### Crystals of space group P-43m that contain nitrogen: matching a target band gap

The task is to find which of 14 crystals of space group P-43m that contain nitrogen has a band gap of 3.858 eV, within 0.200 eV. The band gap is calculated for one candidate at a time, with r2SCAN in VASP 6.6.1.

Each candidate already has a calculated volume per atom. The values are as follows.

```
candidate  volume per atom (Å³)
AlB3N4                      7.0
GaIn3N4                    14.5
Ga4AsN3                    13.9
ScIn3N4                    15.4
Al4Sb3N                    23.1
InB3N4                      8.1
Al4AsN3                    13.0
Zn3GaN4                    11.7
LaSc3N4                    16.2
Sc3InN4                    14.8
In4AsN3                    18.4
Ga3AlN4                    11.2
H4BrN                      10.7
Cu4SnN4                    11.9
```

Among crystals of space group P-43m that contain nitrogen, a larger volume per atom mostly goes with a smaller band gap. Earlier results show this. The choice of candidate follows from it.

Ga4AsN3 is calculated first. Its band gap is 0.000 eV. Too low. The next pick is AlB3N4, whose volume per atom is smaller, at 7.0 Å³. The result is 4.161 eV. Linear estimate: the target lies at a volume per atom of about 7.5 Å³. Among those left, InB3N4 is closest, with 8.1 Å³. It gives 3.865 eV. This crystal is the one sought. The search ends.